Finding the pressure at which TiSi (Pnma) reaches a given lattice parameter b

The problem is to find the pressure at which the lattice parameter b of TiSi (Pnma) reaches 3.606 Å, within 0.003 Å. Calculations with SevenNet-0 in SevenNet are used to answer it. The search is restricted to the settings at which runs can be performed, namely 0, 5, 10 and 20 GPa.

The first run, at 0 GPa, gives 3.640 Å.

We know from physics that pressure usually shortens the lattice parameters. With the present value too high, the appropriate next setting is 5 GPa, and the calculation there gives 3.614 Å.

We have moved the right way but have not yet gone far enough. A run at 10 GPa gives 3.606 Å.

This value is close enough to 3.606 Å, and the search is complete after three runs.